Among 12 crystals of four elements, I searched for a density of 3.220 g/cm³ within 0.070 g/cm³, running GFN1-xTB in tblite 0.8.0 for one candidate at a time. Known beforehand for each candidate is its mean atomic mass:

```json
[
  {"candidate": "Si5Ge2SnC4 (P3m1)", "mean atomic mass (u)": 38},
  {"candidate": "Al5AsP3N (Cm)", "mean atomic mass (u)": 32},
  {"candidate": "Al3InBP5 (Cm)", "mean atomic mass (u)": 36},
  {"candidate": "Al2GaBAs4 (P-42m)", "mean atomic mass (u)": 54},
  {"candidate": "AlGa2BiP4 (Pm)", "mean atomic mass (u)": 62},
  {"candidate": "Al4SbAsP2 (Pm)", "mean atomic mass (u)": 46},
  {"candidate": "Al3GaSbAs3 (Ima2)", "mean atomic mass (u)": 62},
  {"candidate": "Ga5InAs3P3 (P31m)", "mean atomic mass (u)": 65},
  {"candidate": "Al4GaAs2P3 (P1)", "mean atomic mass (u)": 42},
  {"candidate": "TaSi4Ge2C3 (P3m1)", "mean atomic mass (u)": 47},
  {"candidate": "Al5Ga3As7P (Cm)", "mean atomic mass (u)": 56},
  {"candidate": "Al5SbAs2P2 (R3m)", "mean atomic mass (u)": 47}
]
```

Among crystals of four elements, a higher mean atomic mass has mostly gone with a higher density in earlier results, so the search uses that. Ga5InAs3P3 first: 4.619 g/cm³. The result is too high. Al4SbAsP2, whose mean atomic mass is 46 u and so lower, gives 3.428 g/cm³. Linear estimate from the last two points: mean atomic mass about 43 u. Nearest candidate left: Al4GaAs2P3 at 42 u. Result: 3.223 g/cm³. That is close enough to 3.220 g/cm³ to be within the tolerance, so this crystal is the one sought.